### Selecting from crystals of space group C2 by minimum direct gap

The workflow calculates the minimum direct gap of 11 crystals of space group C2, one at a time. It stops when a result lies within 0.2 eV of 4.6 eV. The calculations use PBE in the unnamed plane-wave code. For all candidates, the mean atomic mass is known in advance. It is listed in the following table.

| candidate | mean atomic mass (u) |
|---|---|
| SiO2 | 20 |
| Si2GeSnO8 | 31 |
| SrCdAg4O4 | 70 |
| Ga2AsP | 61 |
| ScAlSi2O7 | 22 |
| SrAg4SnO4 | 70 |
| AlInHgSe2O2 | 76 |
| Si2GeO6 | 25 |
| Si4Se7S | 58 |
| InB3O6 | 24 |
| YScSi2O7 | 27 |

Among crystals of space group C2, a higher mean atomic mass mostly goes with a smaller minimum direct gap. The search uses this to choose the next candidate.

The first candidate is Si4Se7S. Its minimum direct gap comes out as 2.5 eV. The result lies below the target. The search moves to a lower mean atomic mass. The next candidate is Si2GeSnO8, with 31 u. It yields 3.3 eV. This result is too low. The next candidate therefore has a lower mean atomic mass. It is SiO2, with a mean atomic mass of 20 u. Its result is 5.6 eV. The linear estimate through the last two points is a mean atomic mass of about 25 u. No remaining candidate matches it exactly. Si2GeO6 is nearest, at 25 u, and gives 4.7 eV. With 4.7 eV, Si2GeO6 meets the target. In total, four runs were made.